**Search for the strain along [0001] under uniaxial stress at which CdS (wurtzite) reaches a target volume per atom**

Sought: the strain along [0001] under uniaxial stress at which CdS (wurtzite) has a volume per atom of 24.940 Å³, within 0.020 Å³. Calculated with SCAN in GPAW 26.7.0. The available settings are limited to -2, -1, 0, +1 and +2 %.

At 0 % the result is 25.116 Å³.

So far the result is too high, and because stretching a crystal usually gives it more volume, the search moves to -1 %: 25.026 Å³.

A linear estimate through the last two results gives about -2.0 %. Nearest available is -2 %: 24.936 Å³.

That is close enough to the target, so the search stops here.